Using PBE in VASP, I look for the biaxial strain in the (0001) plane at which ScGa2InO6 (R3) reaches a band gap of 2.68 eV, within 0.02 eV. Runs are available at -1.5, -0.75, 0, +0.75 and +1.5 % and at no other settings.

Run one, at 0 %: 2.62 eV. This is too low. A single run does not tell me the direction, so I add a run at +0.75 % and get 2.53 eV. From a straight line through the last two points, the target lies at roughly −0.50 %. I use −0.75 % and get 2.69 eV. This result lies within the tolerance of the target, and I stop after three runs.